### Finding the biaxial strain in the (001) plane at which Cu4AgPt (Pm) reaches the wanted density

Goal: the biaxial strain in the (001) plane at which the density of Cu4AgPt (Pm) reaches 11.211 g/cm³, within 0.010 g/cm³. Calculations with MACE-MPA-0 in MACE 0.3.16 answer this. At present, runs can be done only at -0.5, 0, +0.5 and +1 %.

We start at 0 % and obtain 11.289 g/cm³. It is known that stretching a crystal usually lowers its density. With the value too high, the next setting is +0.5 %, and it gives 11.217 g/cm³. 11.217 g/cm³ at +0.5 % meets the target of 11.211 g/cm³. Total: two runs.